The aim is to find the pressure at which the mean nearest-neighbour distance of Nb3WO8 (Immm) reaches 1.97 Å, within 0.01 Å. This is determined by a series of PBEsol calculations in SIESTA 5.4.2. Within this study, a crystal can be evaluated at 0, 5, 10 and 20 GPa only.

At 5 GPa, the initial calculation yields 1.99 Å.

The result up to this point is too high. Given that pressure usually brings the atoms closer together, the setting 10 GPa is examined next. It gives 1.97 Å. This value satisfies the tolerance, and the search therefore ends.